Picking a crystal by its defect formation energy from titanium vacancies

We look for a defect formation energy of 4.6 eV, within 0.6 eV, among 10 titanium vacancies, calculating one candidate at a time with r2SCAN in the unnamed plane-wave code. Earlier calculations give the outward shift of the neighbours of each candidate:

| candidate | crystal structure | defect | mean outward shift of neighbours (Å) |
|---|---|---|---|
| Ba2TiPbO6 | P4mm | Ti vacancy, cell of 39 atoms | 0.127 |
| Sr2HfTiO6 | I4/m | Ti vacancy, cell of 39 atoms | 0.084 |
| TiTaSi4 | Amm2 | Ti vacancy, cell of 29 atoms | -0.103 |
| HfTi3O8 | Immm | Ti vacancy (site 1 of 2), cell of 35 atoms | 0.304 |
| Sc3TiN4 | Pm-3m | Ti vacancy, cell of 31 atoms | 0.223 |
| Ti | P6/mmm | Ti vacancy (14-fold site), cell of 35 atoms | 0.008 |
| Ti3CN2 | C2/m | Ti vacancy (site 2 of 4), cell of 35 atoms | 0.083 |
| Zr2HfTi2N5 | Cm | Ti vacancy (site 1 of 2), cell of 29 atoms | 0.128 |
| TiW | P2_1/m | Ti vacancy, cell of 31 atoms | -0.038 |
| TiNi5 | F-43m | Ti vacancy, cell of 23 atoms | 0.016 |

Earlier results show a rule for titanium vacancies: if the outward shift of the neighbours is larger, the defect formation energy is mostly higher too. The choice follows this rule. Starting with the Ti vacancy in TiTaSi4, we get a defect formation energy of 2.0 eV. Since the value is too low, the next candidate has a larger outward shift of the neighbours: the Ti vacancy in TiW with -0.038 Å, giving 3.1 eV. The last two results give a linear estimate of about 0.051 Å for the outward shift of the neighbours. Of the remaining crystals, the Ti vacancy in Ti3CN2, at 0.083 Å, is nearest, and it gives 4.7 eV. That matches 4.6 eV closely enough, and we have found our crystal.